Which of these 11 crystals of space group Cm reaches a longitudinal speed of sound of 2.261 km/s, to within 0.200 km/s? To find out, we run PET-OMat-S calculations in UPET, one crystal after another.

The table below lists the mean nearest-neighbour distance of each candidate, taken from earlier calculations.

```
candidate,mean nearest-neighbour distance (Å)
CdPbSeS,2.67
Si8Ge3Sn,2.40
Co2NiRhRu,2.52
In6As5P,2.64
Mg3Zn3Se5S,2.48
Cs4Sb3AsP2,3.01
CoPt3Si4,2.36
Co4Ni2Ru,2.47
Al3Ga3Bi2N4,2.11
Si9Sn,2.38
AlGa2In3N6,2.00
```

In earlier results for crystals of space group Cm, the longitudinal speed of sound was mostly lower where the mean nearest-neighbour distance was larger. We use that to pick the next candidate. We start with Co4Ni2Ru, which gives 5.670 km/s. Too high, so we pick a candidate with a larger mean nearest-neighbour distance. CdPbSeS has 2.67 Å and gives 2.284 km/s. This is the crystal we were looking for, and the search ends here.